## Dependence of the Young's modulus of Si5GeC4 (I-4) on the share of Si replaced by Sn

The aim is to find the share of Si replaced by Sn at which the Young's modulus of Si5GeC4 (I-4) reaches 218.5 GPa, within 4.0 GPa. Calculations with PET-OMat-S+D3(BJ) in UPET 0.3.1 are used to answer this. Calculations are available only at the settings 40, 60, 80 and 100 %.

Starting at 40 %, the calculation produces 246.1 GPa. First run: extreme setting, value too high. Only the settings on one side remain, so 80 % comes next. Result: 188.2 GPa.

From the last two runs, a linear estimate puts the target at roughly 59 %. At 60 %, the nearest setting available, the result is 217.1 GPa. This meets the target of 218.5 GPa within the tolerance, and the search concludes after three runs.